The task is to find the pressure at which the volume per atom of CoNi3Si8 (Pmmm) reaches 12.7 Å³, within 0.1 Å³, using PET-OMat-S calculations in UPET. Runs are possible at 0, 5, 10 and 15 GPa only, so the answer has to be one of these settings.

At 0 GPa, the first run yields 13.1 Å³. So far the result is too high, and because pressure lowers the volume per atom, the search moves to 10 GPa. There the calculation gives 12.4 Å³. According to a straight line through the two latest runs, the target should be met near 5.7 GPa. The nearest setting, 5 GPa, gives 12.7 Å³. This is within the tolerance, and the search ends after three runs.